We seek the share of Sb replaced by As at which the lattice parameter a of GaAlSb2 (R3m) reaches 4.25 Å within 0.02 Å, using calculations with PBE in GPAW 26.7.0. Calculations are available only at 0, 25, 50, 75 and 100 %.

We start at 100 %, which gives 4.08 Å. With the first run at an end of the range and its value too low, the remaining candidates all lie on one side. 75 % comes next and yields 4.16 Å. A linear estimate from the last two runs puts the target at about 47 %. The nearest setting available is 50 %, which gives 4.24 Å. This meets the target within tolerance, which ends the search.